The goal is a crystal with a change in volume per atom of −0.288 %, within 0.040 %, from a pool of 8 silver-doped crystals that contain mercury. Calculations with PBE, run in VASP 6.6.1, check the candidates one by one.

Each candidate's distance to the site's neighbours has been calculated before. The values are as follows.

```json
[
  {"candidate": "Mg2Zn2HgTe5", "crystal structure": "R3m", "defect": "Ag-doped, cell of 30 atoms", "mean distance to neighbours (Å)": 2.77},
  {"candidate": "KHgSb", "crystal structure": "P-6m2", "defect": "Ag-doped, cell of 24 atoms", "mean distance to neighbours (Å)": 2.73},
  {"candidate": "NaLiHg", "crystal structure": "P-6m2", "defect": "Ag-doped, cell of 36 atoms", "mean distance to neighbours (Å)": 2.94},
  {"candidate": "ZnHgC2O6", "crystal structure": "R-3", "defect": "Ag-doped, cell of 40 atoms", "mean distance to neighbours (Å)": 2.40},
  {"candidate": "HgTe", "crystal structure": "P3_221", "defect": "Ag-doped, cell of 24 atoms", "mean distance to neighbours (Å)": 2.76},
  {"candidate": "InHg", "crystal structure": "R-3m", "defect": "Ag-doped, cell of 32 atoms", "mean distance to neighbours (Å)": 3.07},
  {"candidate": "Hg2TeSe", "crystal structure": "R3m", "defect": "Ag-doped, cell of 28 atoms", "mean distance to neighbours (Å)": 2.72},
  {"candidate": "MgHgPtSi", "crystal structure": "P6_3mc", "defect": "Ag-doped, cell of 32 atoms", "mean distance to neighbours (Å)": 2.87}
]
```

The search is guided by earlier results for silver-doped crystals that contain mercury, in which a larger distance to the site's neighbours usually came with a larger change in volume per atom. The search starts with Ag-doped Hg2TeSe, whose change in volume per atom turns out to be −1.327 %. That is too low, so the next candidate should have a larger distance to the site's neighbours: Ag-doped MgHgPtSi, at 2.87 Å. It gives −1.063 %. The value is below the target, so the next choice is Ag-doped NaLiHg, with a larger distance to the site's neighbours of 2.94 Å, and it gives −0.269 %. This crystal meets the target, and the search stops here.